This section seeks the biaxial strain in the (0001) plane at which NiTe2 (CdI2 type) attains a maximum zone-centre phonon frequency without LO shift of 227.9 cm⁻¹, to within 0.7 cm⁻¹, using PBE+D3(BJ) as implemented in VASP. Calculations are available only at -2, -1, 0, +1 and +2 %, so the answer can be given only in terms of these settings.

A first calculation at 0 % gives a value of 222.0 cm⁻¹. This is too low, and a single run does not show in which direction the setting should move, so a second run is made at +1 %, giving 217.6 cm⁻¹. A straight line through the last two runs reaches the target at about -1.3 %. The nearest available setting is -1 %, which gives 226.1 cm⁻¹. This is closer to the target but still short of it, and the search therefore continues in the same direction at -2 %, which yields 229.5 cm⁻¹. At this point the search stops without success. The results for -2 % and -1 % enclose the target of 227.9 cm⁻¹, yet these neighbouring settings both miss the tolerance. Of the two, -2 % comes closest with 229.5 cm⁻¹, and a linear estimate between them puts the target at approximately -1.5 %.